### Dependence of the lattice parameter a of InTe (I4/mcm) on the pressure and search for a target value

Calculations with PBE, performed in Quantum ESPRESSO 7.5, are used to find the pressure that brings the lattice parameter a of InTe (I4/mcm) to 8.296 Å within 0.030 Å. Runs are possible at 0, 2, 4 and 6 GPa only, and no other settings were considered.

Starting at 0 GPa, the calculation yields 8.614 Å. The last value was found to be too high. This points to the side of 2 GPa, because pressure usually shortens the lattice parameters, and a value of 8.316 Å was obtained with that setting. This result meets the target within the tolerance. The search was accordingly concluded, two runs having been made in all.